Here we want to know what biaxial strain in the (010) plane brings the in-plane stress of NaLaTi2O6 (Amm2) to -3.649 GPa, within a tolerance of 0.700 GPa. Each step is a calculation with SevenNet-0+D3(BJ) using SevenNet. You cannot pick any value you like here. Runs are possible at -2.4, -1.2, +1.2 and +2.4 %, and at no other settings.

The first calculation, at +2.4 %, gives 6.451 GPa. So far the value is too high. Since more stretching needs more tensile stress, the next setting should lie on the side this points to, so we try -1.2 %. It gives -3.974 GPa.

This result is close enough to the target of -3.649 GPa, and the search stops here after two runs. By interpolating between the runs, we estimate that exactly -3.649 GPa is reached at about -1.09 %.